The question here is which biaxial strain in the (0001) plane gives Al3GaSb4 (R3m) a density of 4.431 g/cm³, within 0.010 g/cm³, and we settled it with PET-OMat-S calculations in UPET. The available runs are restricted to -1.5, -0.75, 0, +0.75 and +1.5 %, and intermediate settings were not computed.

A first calculation at +1.5 % yields 4.288 g/cm³. The value so far is too low, and since stretching a crystal usually lowers its density, the next run moved to 0 %, which gave 4.387 g/cm³. A straight line through the last two runs reaches the target at about -0.67 %. The nearest available setting is -0.75 %, which gives 4.437 g/cm³. The target, 4.431 g/cm³, is thus reached within the tolerance after three runs, and the search ends.